This search goes through 14 crystals that contain aluminium to find one with a band gap of 4.6 eV within 0.3 eV. Candidates are calculated one by one using GLLB-SC in GPAW 26.7.0. All structures used here were first relaxed with PBE. Each candidate comes with a known mean atomic mass, listed below.

```
candidate	structure	mean atomic mass (u)
AlAgO2	R-3m	41.7
AlHO2	Pmn2_1	15.0
Al2O3	R-3c	20.4
ScAlGaN3	P3m1	30.6
AlInP2	P3m1	50.9
ScAl2BiO6	R3	40.4
AlGa2As3	Imm2	65.2
Ga3AlN4	Pc	36.5
GaAlP2	R3m	39.7
ScAlGa2O6	Cm	30.7
Al2GaN3	Cm	27.6
AlBP2	R3m	24.9
Al5InN6	Cm	27.8
GaAlN2	Cm	31.2
```

Among crystals that contain aluminium, a higher mean atomic mass mostly goes with a smaller band gap, according to earlier results. That helps us decide which candidate to try.

We start with Al2O3, which gives 9.2 eV. The value is above the target, so we go to a higher mean atomic mass. AlAgO2, with 41.7 u, gives 2.5 eV. The last two results give a linear estimate of about 35.0 u for the mean atomic mass. Of the crystals still left, Ga3AlN4 is closest at 36.5 u. Its result is 3.7 eV. From a straight line through the last two results, the target should sit at a mean atomic mass of about 32.6 u. GaAlN2, with 31.2 u, is the nearest remaining candidate and gives 4.4 eV. Its value is close enough to 4.6 eV, which makes it the crystal we wanted. The search took four runs.